We want the pressure at which TiMoN2 (P6_3/mmc) has a change in volume per atom of −2.73 %, give or take 0.20 %, and find it with PBEsol in VASP 6.6.1. We can run calculations at 4, 8, 12 and 16 GPa and at no other settings.

Starting at 12 GPa, the result is −3.34 %. That is too low, and a single run does not show which way to go, so a second run is made at 16 GPa. It gives −4.34 %.

Drawing a straight line through the last two results puts the target at roughly 9.6 GPa. We therefore run at 8 GPa, the closest setting available, and get −2.29 %. The search ends without a match. 8 GPa and 12 GPa are adjacent settings whose results bracket −2.73 %, yet both fall outside the tolerance. 8 GPa comes closest, giving −2.29 %. Interpolating linearly between them puts the target at roughly 9.7 GPa.